We sought the biaxial strain in the (001) plane at which the volume per atom of Hf2Ti3N5 (C2/m) reaches 10.10 Å³, within 0.02 Å³, using WC calculations in SIESTA. Calculations are available only at -2.4, -1.6, -0.8 and 0 %.

The starting point was 0 %, which gave 10.33 Å³. So far the result is too high. It is known that stretching a crystal usually gives it more volume. The search therefore moves to −0.8 %. There the value is 10.21 Å³. A linear estimate from the last two runs places the target near −1.53 %. We used the nearest available setting, −1.6 %, and obtained 10.10 Å³. This lies within the tolerance of the target value. No further runs are needed.